Here, 10 crystals that contain vanadium are candidates, and the task is to find one whose bulk modulus is 205 GPa, within 8 GPa. Bulk modulus is calculated for each in turn with PET-OMat-S in UPET 0.3.1. The table below lists the volume per atom of each candidate, taken from earlier calculations.

| candidate | structure | volume per atom (Å³) |
|---|---|---|
| V2Al3As3 | R32 | 15.89 |
| Ti2V2Si3Sn | Pm | 15.49 |
| VGaGeC | P3m1 | 15.54 |
| V6PtSi | Pm-3 | 13.42 |
| HfV2Si | Heusler | 14.78 |
| Ti3VO8 | C2/m | 10.61 |
| TaNbVC3 | P3m1 | 10.59 |
| VCoSn | half-Heusler | 16.29 |
| VW2N3 | P-6 | 10.46 |
| VMoSi4 | Cmme | 13.25 |

Guiding the choice here is a trend from earlier results for crystals that contain vanadium, in which a larger volume per atom mostly comes with a lower bulk modulus.

1. The search begins with VCoSn, which gives 138 GPa.
2. Since the result is too low, HfV2Si is chosen for its smaller volume per atom (14.78 Å³). It gives 143 GPa.
3. Too low. Next comes VMoSi4, whose volume per atom is smaller at 13.25 Å³, and it gives 187 GPa.
4. Ti3VO8 follows, as its volume per atom of 10.61 Å³ is smaller and the last result was too low. The result is 207 GPa.

That value lies within the tolerance, and the search among crystals ends here after four runs.